**Matching a required maximum zone-centre phonon frequency without LO shift within a set of crystals of three elements**

This search targets a maximum zone-centre phonon frequency without LO shift of 635 cm⁻¹ (within 20 cm⁻¹) among 10 crystals of three elements. I calculate candidates one by one with PET-OMat-S in UPET 0.3.1. The volume per atom of each candidate is known from earlier calculations and is listed in the table below.

```
candidate  structure  volume per atom (Å³)
Ni2AgAu         C2/m                14.386
Al3Cu2Pt        Fmm2                14.383
K3In3Bi2       P-6m2                39.470
Sc5FeN6        P-3m1                10.793
Ga2Pt3Sb2       C2/m                20.447
CoPtSi2       Pmn2_1                13.606
TaWC            P3m1                13.279
NbCu3Se4       I-42m                22.269
TiPdSi4         R-3m                16.174
Al4SnC2          R3m                15.789
```

Among crystals of three elements, a larger volume per atom has mostly gone with a lower maximum zone-centre phonon frequency without LO shift in earlier results, and I rely on this to choose among the candidates.

I start with Al3Cu2Pt, whose maximum zone-centre phonon frequency without LO shift comes out as 370 cm⁻¹.

The result falls short of the target. I therefore choose Sc5FeN6, whose volume per atom is smaller at 10.793 Å³, and obtain 641 cm⁻¹.

I therefore take this crystal as the one I was looking for, since its result meets the target within the tolerance. In total I made two runs.